Using GPAW with SCAN, we searched for the biaxial strain in the (001) plane that brought the in-plane stress of GaAlAs2 (P-4m2) to 1.14 GPa, within a tolerance of 0.20 GPa. Only the settings -2, -1, +1 and +2 % were available for the calculations.

The search began at -2 %, which gave -2.60 GPa. It is known that more stretching needs more tensile stress. As the current value was too low, +1 % was tried next and yielded 1.17 GPa. This value fell within the tolerance, so the search was concluded after two runs. Exactly 1.14 GPa would be reached at about +0.98 %, as estimated by interpolation between the runs.